For WSi2 (I4/mmm), the aim is to locate the pressure at which the density equals 10.256 g/cm³ within 0.040 g/cm³. The runs below were done with r2SCAN in GPAW. For this question the available runs cover 0, 5, 10, 15 and 20 GPa only.

The opening run is made at 0 GPa and comes out at 9.855 g/cm³. Given that pressure raises the density, a result that is too low calls for a move toward 10 GPa. The run there gives 10.258 g/cm³. The result lies within the allowed deviation from the target, so the search ends after two runs.